For Si2GeN4 (Pm), the biaxial strain in the (100) plane giving an effective hole mass of 1.163 mₑ, within 0.009 mₑ, is located through PBE+D3 calculations in CP2K. Geometries come from an earlier relaxation with PBEsol. Calculations can be set up at -3, -2, -1 and 0 % and at no other settings.

The first run, at -3 %, gives 1.284 mₑ. The first run already used a setting at the end of the range, and its value came out too high. That leaves only the settings on one side of it, so the next run uses -2 %. It gives 1.163 mₑ. The target is met within the tolerance, which ends the search.